Band gap of ZnCl2 (R-3m) as a function of number of layers

Problem: find the number of layers at which the band gap of ZnCl2 (R-3m) reaches 3.95 eV within 0.02 eV. The band gap is calculated with LDA in FLEUR MaX-R8.1. Crystal structures were relaxed beforehand with rev-vdW-DF2. Calculations are available only at the following settings: 1, 2, 3 and 4 layers.

Starting at 1 layer, the result is 4.32 eV.
With 2 layers, the next run gives 4.10 eV. This setting was chosen because the first run, made at the outermost available setting, gave a value above the target, which leaves settings on one side only.
The previous step did not go far enough, so the setting is moved on in the same direction, to 3 layers. This gives 4.01 eV.
Since the value approached the target without reaching it, the setting is moved further, to 4 layers, giving 3.96 eV.
The result lies within the tolerance, so the search ends here.